Target: a band gap of 0.321 eV within 0.040 eV. Candidates: 10 crystals of space group P3m1. Calculations: PBEsol+D3, GPAW 26.7.0, one at a time. Before these calculations, the structures had been relaxed with r2SCAN.

Candidates and their known mean atomic mass:

| candidate | mean atomic mass (u) |
|---|---|
| BeCd5Te4Se2 | 103 |
| InCdCuO3 | 56 |
| ZnHgTeS | 106 |
| LuMgCuAs2 | 83 |
| Cd5HgTe4Se2 | 119 |
| LuZnCuAs2 | 91 |
| InAlSb2 | 96 |
| AlInAs2 | 73 |
| Zn5Cd3S8 | 58 |
| MgBeHgS3 | 55 |

Earlier results for crystals of space group P3m1 show that those with a higher mean atomic mass mostly have a smaller band gap. This guides the choice among the candidates.

For BeCd5Te4Se2, the first candidate, the band gap is 0.204 eV. The result falls short of the target. Next: InAlSb2, whose mean atomic mass is lower (96 u). Result: 0.327 eV. This meets the target of 0.321 eV, so the search ends with this crystal.